The target is a band gap of 0.77 eV for WMoTe2S2 (Cm), within 0.02 eV. I varied the biaxial strain in the (100) plane and calculated each setting with r2SCAN+D3(BJ) in VASP 6.6.1. At the moment the only settings I can compute are -0.75, 0, +0.75 and +1.5 %.

At 0 %, the first result is 1.00 eV. That lies above the target. A second run at +0.75 % was needed to find the direction. It gives 0.89 eV. A straight line through the last two runs reaches the target at about +1.57 %. The nearest available setting is +1.5 %, which gives 0.77 eV. That result meets the target within the tolerance. No further runs are needed.